Among 10 crystals of four elements, the target is a maximum atomic spin moment of 1.128 μB to within 0.050 μB. Calculations use vdW-DF-C09 in SIESTA and treat one candidate at a time. Crystal structures were taken from earlier PBE+D3(BJ) relaxations. Earlier calculations give the density of states near the Fermi level of each candidate, listed below.

| candidate | structure | DOS within 0.2 eV of the Fermi level (states/eV per atom) |
|---|---|---|
| ReWSeS3 | P3m1 | 0.527 |
| VAlTe2Se2 | Pm | 0.515 |
| MnAlGaSe4 | R3m | 0.237 |
| VFeTe2S2 | Cm | 0.519 |
| TaReSe2S2 | P3m1 | 0.735 |
| VSbN2Cl2 | R3m | 0.382 |
| VReTeS3 | P3m1 | 0.721 |
| ZrVSe2S2 | Pm | 0.513 |
| NbReSe2S2 | P3m1 | 0.770 |
| TaReSeS3 | P3m1 | 0.734 |

Earlier results show a trend for crystals of four elements. Those whose density of states near the Fermi level is higher mostly have a smaller maximum atomic spin moment, and this guides the selection.

The search begins with NbReSe2S2, which gives 0.002 μB. That is too low, so a crystal with a lower density of states near the Fermi level comes next: VFeTe2S2, with a density of states near the Fermi level of 0.519 states/eV per atom. It gives 1.089 μB. With this result the crystal in question is found, after two runs.